# Crystals that contain silicon screened by formation energy

The task: among 13 crystals that contain silicon, find one whose formation energy is −0.46 eV/atom, within 0.10 eV/atom. We run PBE+U in VASP for one crystal at a time.

The mean atomic mass is already known for every candidate. Here it is:

| candidate | structure | mean atomic mass (u) |
|---|---|---|
| GdNi4Si2 | P4_2/mnm | 64.03 |
| NiAgSi2O6 | C2/c | 31.87 |
| Sr2Cr2SiO7 | P2_1 | 34.94 |
| MnSiPbO4 | Pnma | 50.60 |
| Tl2Co2Si2O7 | Ama2 | 53.45 |
| Rb2CrSi3O9 | P1 | 30.08 |
| Lu2NiSi4O12 | C2/m | 37.52 |
| MnFe3SiO7 | P6_3 | 30.21 |
| Li2EuSi6O14 | C2 | 24.28 |
| K2VSi3O9 | R3 | 23.83 |
| BaEuCuSi3 | Fddd | 72.85 |
| Ca3Co2Si4O14 | Cm | 24.98 |
| EuPd4Si4 | I4/m | 76.66 |

Earlier results for crystals that contain silicon link the two properties: a higher mean atomic mass mostly comes with a higher formation energy. This holds for crystals that contain silicon, and we use it to guide the choice. Our first calculation is for MnSiPbO4. It gives −2.43 eV/atom. Too low. The next candidate should have a higher mean atomic mass. We choose EuPd4Si4, whose mean atomic mass is 76.66 u, and get −0.54 eV/atom. That is close enough to −0.46 eV/atom. This crystal is the one we wanted.